One candidate at a time, calculations with MACE-MPA-0 in MACE 0.3.16 determine the volume per atom until one of 9 crystals of space group Pm gives 24.98 Å³ within 0.50 Å³. Each candidate comes with a known mean atomic mass, given below.

\begin{tabular}{lr}
\hline
candidate & mean atomic mass (u) \\
\hline
GeSn2N4 & 52 \\
CuAuBi2S4 & 101 \\
Ca2Br3Cl & 59 \\
AlGa7Sb2As6 & 76 \\
Fe3Ni5 & 58 \\
AlGa2BAs4 & 60 \\
Al2In2CdHgO8 & 52 \\
Ni7IrSi6Ge2 & 57 \\
Ti4Ni3PdSi4 & 49 \\
\hline
\end{tabular}

For crystals of space group Pm, earlier results link a higher mean atomic mass to a larger volume per atom in most cases. The choice of the next candidate follows this trend. Starting with Fe3Ni5, the search obtains 11.35 Å³. Since the value lies below the target, the search picks AlGa7Sb2As6, whose mean atomic mass of 76 u is higher. It gives 25.21 Å³. The search ends here, after two runs, with this crystal as the answer.